Using VASP and LAK, the band gap is calculated for candidates from a set of 9 crystals of space group C2, one at a time, until a value within 0.20 eV of 4.36 eV is found. Prior to these calculations, all structures were relaxed with PBE.

Candidates and their known mean atomic mass:

| candidate | mean atomic mass (u) |
|---|---|
| Ag6TeSI2 | 106.07 |
| TeSe5 | 87.08 |
| Lu2TaNbO8 | 62.65 |
| GaInAs2 | 83.60 |
| Zn2CdO3 | 48.53 |
| LuInSi2O7 | 41.63 |
| Nb4As3P | 78.42 |
| Ta4As3P | 122.44 |
| B3BiO6 | 33.74 |

Earlier results for crystals of space group C2 show that those with a higher mean atomic mass mostly have a smaller band gap. This guides the choice of candidates.

For Lu2TaNbO8, the first crystal calculated, the band gap comes out as 4.15 eV. Since the value falls short of the target, the search moves to a lower mean atomic mass. Zn2CdO3, at 48.53 u, gives 0.75 eV. Zn2CdO3 moves the result in the wrong direction. The rule based on mean atomic mass does not hold in this case, and the search is continued. To raise the result, B3BiO6 is chosen, whose mean atomic mass is lower (33.74 u). Its value is 4.39 eV. The value lies within the tolerance around the target of 4.36 eV, so this crystal is the one sought.